We look for a crystal with a band gap of 7.63 eV, give or take 0.30 eV, among 12 crystals that contain sodium. The calculations use GLLB-SC in GPAW 26.7.0 and are done for one candidate at a time. The crystal structures used here had been relaxed beforehand with PBE. For each candidate, the mean atomic mass is known in advance. It is listed here.

\begin{tabular}{lrr}
\hline
candidate & structure & mean atomic mass (u) \\
\hline
Na3HF2 & C2/m & 18.00 \\
NaInGeS4 & P6\_3 & 48.38 \\
NaBiS2 & R-3m & 74.02 \\
NaNbO3 & R-3 & 32.78 \\
BaNa2MgPNO8 & P3 & 27.18 \\
NaInO2 & R-3m & 42.45 \\
NaNbO3 & R3c & 32.78 \\
Na3Li3Bi2 & P3m1 & 63.47 \\
Na2LiBr2Cl & P3m1 & 41.36 \\
NaCl & rock salt & 29.22 \\
Na2Se & antifluorite & 41.65 \\
Na4Au2SbAs & Amm2 & 85.32 \\
\hline
\end{tabular}

For crystals that contain sodium, earlier results suggest that the band gap tends to be smaller when the mean atomic mass is higher. We let this guide the search. For the first candidate, NaNbO3 (R-3), we obtain a band gap of 6.68 eV. Too low. We therefore choose BaNa2MgPNO8, whose mean atomic mass is lower (27.18 u), and find 7.75 eV. Since this crystal meets the target, the search is finished after two runs.